**Finding a chosen formation energy among crystals that contain titanium**

Which of 10 crystals that contain titanium has a formation energy of −2.241 eV/atom, within 0.090 eV/atom? The formation energy is calculated for one candidate at a time. The calculations use MACE-MPA-0 in MACE.

For each candidate, the mean nearest-neighbour distance has already been calculated. The values are collected below.

```
candidate             mean nearest-neighbour distance (Å)
TiNbO4 (Imm2)                                       1.917
Hf3TiNi4Si4 (P-43m)                                 2.454
Ba4Zr2HfTiO12 (I4mm)                                2.218
Ti2GeSnO6 (P4/mmm)                                  2.114
ZrHf2TiN4 (Pmm2)                                    2.222
TiNbRh4 (F-43m)                                     2.686
Ba2TiSiO6 (Fm-3m)                                   2.074
Ti4Ni4Si3Ge (Pm)                                    2.414
Ti2V2CN (Pm)                                        2.019
RbLaTiO4 (I4mm)                                     2.202
```

Earlier results cover crystals that contain titanium. In them, the formation energy is mostly higher where the mean nearest-neighbour distance is larger. This helps decide which candidate to try. The first candidate is Hf3TiNi4Si4. Its formation energy comes out at −0.756 eV/atom. The value is too high. The next crystal, Ti2GeSnO6, has a smaller mean nearest-neighbour distance: 2.114 Å. It gives −2.207 eV/atom. This crystal meets the target of −2.241 eV/atom. The search is complete.